### Screening crystals that contain antimony for a target density

The task is to find, among 16 crystals that contain antimony, a crystal whose density is 6.1 g/cm³ to within 0.2 g/cm³. Each candidate is calculated separately using VASP 6.6.1 with PBE. The mean atomic mass of each candidate is already known and is listed below.

| candidate | structure | mean atomic mass (u) |
|---|---|---|
| Ag3Sb2 | P4/mmm | 113 |
| GeSbTe3 | P6/mmm | 115 |
| SbTe2O3 | I4/mmm | 71 |
| MoSb3 | Cu3Au type | 115 |
| Sb3S5 | P4mm | 66 |
| Ge2Sb2S | Cmmm | 84 |
| Ga4SbAs3 | Amm2 | 78 |
| TaAuSb4 | F-43m | 144 |
| CaSb4 | P6/mmm | 105 |
| K6SbP | Fm-3m | 48 |
| SiSbTe2 | P6/mmm | 101 |
| InSb | P6/mmm | 118 |
| Sn2Sb3Te | I4/mmm | 122 |
| In3SbAs2 | P6_3mc | 103 |
| Sb2S | antifluorite | 92 |
| Al2Ga2TlB5Sb10 | P1 | 83 |

To choose the next candidate, I relied on earlier results for crystals that contain antimony: in these, a higher mean atomic mass mostly comes with a higher density. The first candidate is Sn2Sb3Te, with a density of 6.6 g/cm³. The value is above the target. I therefore chose GeSbTe3, with its lower mean atomic mass of 115 u, and got 4.8 g/cm³. Drawing a straight line through the two latest results suggests a mean atomic mass of roughly 120 u. The closest remaining crystal is InSb, at 118 u, which yields 6.2 g/cm³. This is the crystal I was looking for, so the search ends after three runs.